**Finding the right band gap among crystals that contain tin**

Looking for a band gap of 0.9 eV within 0.1 eV among 9 crystals that contain tin, calculating one candidate at a time with PBE in SIESTA. All geometries had been relaxed with PBEsol before this step.

The candidates with their known mean atomic mass:

| candidate | structure | mean atomic mass (u) |
|---|---|---|
| Ba3Nb2SnO9 | P-3m1 | 57.37 |
| Ge4SnTe4Se | R3m | 99.86 |
| SrZr2SnO6 | P4/mmm | 48.48 |
| CdSnSeO2 | P4/mmm | 68.42 |
| AlGe2Sn | Pmm2 | 72.74 |
| Si5Ge2Sn3 | R3m | 64.18 |
| Ge5SnN8 | Pm | 42.42 |
| Ti2GeSnO6 | Fm-3m | 38.31 |
| ZrSn2PbO8 | Cmm2 | 55.32 |

Earlier results for crystals that contain tin show that those with a higher mean atomic mass mostly have a smaller band gap, which helps pick the next candidate. We started with SrZr2SnO6. Its band gap comes out at 2.9 eV. Too high, so we chose Ge4SnTe4Se, with a higher mean atomic mass of 99.86 u. It gives 0.5 eV. Below target. Next is AlGe2Sn, with a lower mean atomic mass (72.74 u). Result: 0.0 eV. The result for AlGe2Sn goes against the guide, so there is more at play than mean atomic mass. We keep going. To raise the result, ZrSn2PbO8 is chosen, whose mean atomic mass is lower (55.32 u). Its value is 1.0 eV. That matches 0.9 eV within the tolerance, so this is our crystal.